# How the biaxial strain in the (0001) plane controls the mean nearest-neighbour distance of Si3Ge2Sn (P3m1)

The question here is at which biaxial strain in the (0001) plane the mean nearest-neighbour distance of Si3Ge2Sn (P3m1) reaches 2.4574 Å, within 0.0010 Å, and we answer it with PET-OMat-S calculations in UPET 0.3.1. We're limited here, because the only settings available for a run are 0, +1.2, +2.4 and +3.6 %.

We start at 0 %, which gives 2.4495 Å. The value so far is too low, and since stretching a crystal usually moves its atoms apart, the next setting to try is +1.2 %, which gives 2.4573 Å. That result is within the tolerance, and the search ends.